The aim is to find the share of Ge replaced by Si at which ZnGeN2 (Pna2_1) has a mean nearest-neighbour distance of 1.884 Å, to within 0.004 Å. Calculations use LDA in VASP 6.6.1. Only the settings 0, 25, 50, 75 and 100 % can be used.

The first run, at 25 %, gives 1.852 Å. Too low. A second run at 50 % is needed to see the trend. It gives 1.820 Å. Drawing a straight line through the last two results gives about 0 %. At 0 %, the nearest setting, the result is 1.885 Å. This is within the tolerance, so the search ends.